Setting the strain along [100] under uniaxial stress to get the target mean nearest-neighbour distance for TaW (Cmmm)

To see where the mean nearest-neighbour distance of TaW (Cmmm) comes to 2.8105 Å within 0.0008 Å, I varied the strain along [100] under uniaxial stress and calculated each case with RPBE in Quantum ESPRESSO. Runs are possible only at -3, -1.5, 0, +1.5 and +3 %.

I started at 0 % and got 2.8057 Å. The last result was too low, and since stretching a crystal usually moves its atoms apart, +1.5 % was the sensible next setting. That run gave 2.8102 Å. This meets the target of 2.8105 Å within the tolerance, and I ended the search after two runs.